Search over biaxial strain in the (0001) plane for a target band gap in Ba3BPO3 (P6_3/mmc)

Goal: find the biaxial strain in the (0001) plane at which the band gap of Ba3BPO3 (P6_3/mmc) reaches 1.326 eV, within 0.005 eV. Calculations with PBEsol in VASP 6.6.1 are used to answer this. Available settings for the runs: -1, 0, +1 and +2 %, and no others.

The search starts at 0 %, which gives 1.284 eV. This falls short of the target, but a single result does not fix the direction, so the second calculation is placed at +1 %. It comes out at 1.248 eV. From the last two runs, a linear estimate gives roughly -1.2 %. The closest setting that can be run is -1 %, and it yields 1.323 eV. That is within tolerance, so the search stops here.